## The strain along [0001] under uniaxial stress at which HfGaNi (P-62m) reaches a given density of states near the Fermi level

The task is to find the strain along [0001] under uniaxial stress at which HfGaNi (P-62m) has a density of states near the Fermi level of 0.354 states/eV per atom, within 0.005 states/eV per atom. The runs use WC in FLEUR. A relaxation with r2SCAN preceded these calculations. The set of possible settings is fixed. It consists of 0, +1, +2 and +3 %.

The first run is at 0 %. It gives 0.319 states/eV per atom. The first run used a setting at one end of the range. Its result was too low. Only settings on one side remain. The next run uses +1 % and gives 0.354 states/eV per atom. This lies within the tolerance. The search ends.